Calculations with revPBE, run in GPAW, are used here to find the biaxial strain in the (0001) plane that brings the density of VAl (WC type) to 4.17 g/cm³ within 0.01 g/cm³. Runs are possible at 0, +1.5, +3 and +4.5 %, and at no other settings.

At 0 %, the starting point, the result is 4.37 g/cm³.

It is well established that stretching a crystal usually lowers its density. Given that the current value is too high, +3 % is the natural next choice, and it yields 4.17 g/cm³.

Close enough: the search is complete.